# Ba2HfTiO6 (P4/mmm): setting maximum zone-centre phonon frequency without LO shift by pressure

Search over pressure for Ba2HfTiO6 (P4/mmm). Target maximum zone-centre phonon frequency without LO shift: 835.31 cm⁻¹ ± 4.00 cm⁻¹. Method PBEsol, program VASP. The available settings are 0, 3, 6 and 12 GPa, and no others can be run.

Run 1: 0 GPa, result 759.72 cm⁻¹. Starting at an end of the range gave a value that was too low. That leaves settings on one side only. The next run uses 6 GPa and gives 799.29 cm⁻¹. Straight-line estimate: 11.5 GPa. Next run at 12 GPa, the nearest available, returns 836.30 cm⁻¹. Close enough to the target of 835.31 cm⁻¹. Search finished.